# Finding a crystal with a target maximum zone-centre phonon frequency without LO shift among crystals that contain cadmium

This search runs through 9 crystals that contain cadmium, one MACE-MPA-0 calculation in MACE at a time, until a maximum zone-centre phonon frequency without LO shift of 585 cm⁻¹, within 10 cm⁻¹, turns up.

Earlier calculations already give the bulk modulus of each candidate, listed below.

| candidate | structure | bulk modulus (GPa) |
|---|---|---|
| Zn3Cd2Se4S | R3m | 51 |
| Mg3CdCu4O8 | Pm | 105 |
| CdSnPb2Se4 | R3m | 48 |
| MgMnCdO3 | P3m1 | 84 |
| Ca2CdHgS4 | P3m1 | 40 |
| Mg3CdO4 | P3m1 | 101 |
| CdHg2S3 | Imm2 | 49 |
| Mg3CdO4 | Cm | 108 |
| Mg6CdS7 | R-3m | 72 |

Earlier results for crystals that contain cadmium show that those with a higher bulk modulus mostly have a higher maximum zone-centre phonon frequency without LO shift as well. This trend guides the choice of candidates. The search starts with Mg3CdCu4O8. Its maximum zone-centre phonon frequency without LO shift is 516 cm⁻¹. Since the value lies below the target, we choose Mg3CdO4 (Cm) for its higher bulk modulus, 108 GPa. Its result is 588 cm⁻¹. This is the crystal the search is after, found after two runs.